This entry looks for the biaxial strain in its plane at which BiSbTe3 (single layer) has a maximum zone-centre phonon frequency without LO shift of 166.63 cm⁻¹, within 0.40 cm⁻¹. The runs use PBEsol in VASP 6.6.1. Runs are available only at 0, +0.5, +1 and +2 %.

The first calculation is done at 0 %. It gives 170.75 cm⁻¹. The first run sat at the edge of the available settings. It came out too high. Settings on only one side are left to try. The run with +0.5 % gives 168.62 cm⁻¹. The next setting comes from a straight line through the last two runs, which gives about +0.97 %. The nearest available choice is +1 %. The run there gives 166.48 cm⁻¹. The search ends here, after three runs. The result is within the tolerance.